This search looks for a crystal with a maximum atomic spin moment of 3.05 μB, within 0.10 μB, among 11 crystals of space group I-42m. The maximum atomic spin moment is calculated with PBE+U in VASP, one candidate at a time. The following table lists the volume per atom of each candidate. These values come from earlier calculations.

```
candidate      volume per atom (Å³)
GdIn2Ru4Sn4                    21.8
NaMn2InTe4                     36.4
La3Eu4Ni12Pt4                  17.9
Gd4Cu5P7                       17.4
LuCo2F8                        11.8
ScMn2F8                        12.0
Eu6Pd6Si17                     20.1
LaMn2F8                        14.0
Eu2Mg17Ir4                     22.1
Eu2Mn9Ru5                      16.1
SrMn2B2O6                      14.0
```

The choice of candidates is guided by earlier results for crystals of space group I-42m. In these, the maximum atomic spin moment is mostly larger when the volume per atom is larger.

The first calculation is for Gd4Cu5P7. The maximum atomic spin moment is 6.90 μB. The value is too high. LuCo2F8 is calculated next, because its volume per atom of 11.8 Å³ is smaller. The result is 3.06 μB. This crystal is the one that was looked for. The search ends here.